Question: at which pressure does the density of NiPd4Pt3Si8 (Pm) reach 9.689 g/cm³, within 0.030 g/cm³? We answer this with PET-OMAD-S calculations in UPET. Only the settings 0, 3, 6, 9 and 12 GPa are available for runs.

Starting point: 0 GPa. This gives 9.364 g/cm³.

So far the result is too low. From physics, pressure raises the density. The next setting is chosen on the side this points to. 6 GPa gives 9.672 g/cm³.

The result falls within the tolerance. The search is done, with two runs in total.